Dependence of the minimum direct gap of GaAlN2 (R-3m) on biaxial strain in the (11-20) plane

At which biaxial strain in the (11-20) plane does the minimum direct gap of GaAlN2 (R-3m) come to 2.84 eV, within 0.02 eV? The question is addressed by calculations with PBE+D3, carried out in SIESTA 5.4.2. Structural relaxation preceded the calculations and was carried out with PBEsol. Runs can be carried out at -1, 0, +1 and +2 %, and at no other settings.

Starting at +1 %, the calculation returns 2.69 eV. Because the value falls short of the target and one run gives no direction, the next calculation is made at -1 %, with the result 2.91 eV. According to a linear estimate from the last two runs, the target lies at about -0.4 %. A run at the nearest available setting, 0 %, gives 2.83 eV. At 0 %, the result of 2.83 eV lies within the tolerance, so the search is complete after three runs.